Target: an in-plane stress of 4.326 GPa for YAl8Fe4 (I4/mmm), tolerance 0.500 GPa. Variable: biaxial strain in the (001) plane. Calculations: PET-OMat-S in UPET 0.3.1. Calculations can be carried out for -1.6, -0.8, +0.8 and +1.6 % only, and at no other setting.

A first calculation at +0.8 % returns 2.389 GPa. The current value is too low. Since more stretching needs more tensile stress, the next run uses +1.6 %. It gives 4.584 GPa. This is within tolerance of the target, and the search ends.